Which of the crystals that contain zinc has the wanted Fermi velocity

Here we search 9 crystals that contain zinc for a Fermi velocity of 6.35 ×10⁵ m/s, allowing 0.30 ×10⁵ m/s. The calculations use LDA in FLEUR and treat one candidate at a time. The crystal structures used here had been relaxed beforehand with r2SCAN. The following table shows the mean atomic mass for all candidates, taken as known.

```
candidate  structure  mean atomic mass (u)
ZnCuO2          P3m1                 40.23
ZnNiCu2       P4/mmm                 62.79
ZnTe       rock salt                 96.49
Zn3Pt          P-6m2                 97.81
LiZnAuSn       F-43m                 97.00
ZnPtTeSe      P4/mmm                116.76
LiZn2Pt      Heusler                 83.20
ZnCuTe2         P3m1                 96.03
Zr2Zn         I4/mmm                 82.61
```

Earlier results for crystals that contain zinc show that those with a higher mean atomic mass mostly have a higher Fermi velocity. We use this to guide the choice of candidates.

The first candidate is ZnCuTe2, and its Fermi velocity comes out as 4.65 ×10⁵ m/s. We are below the target, and a crystal with a higher mean atomic mass comes next: ZnPtTeSe, at 116.76 u. Its result is 9.44 ×10⁵ m/s. From a linear estimate based on the last two runs, the target should lie at a mean atomic mass near 103.39 u. The closest candidate left is Zn3Pt, with 97.81 u. Its result is 7.51 ×10⁵ m/s. This is too high, so we turn to a crystal with a lower mean atomic mass: ZnTe, whose mean atomic mass is 96.49 u. It gives 6.53 ×10⁵ m/s. That matches the target of 6.35 ×10⁵ m/s, so this is the crystal we wanted, and the search is complete after four runs.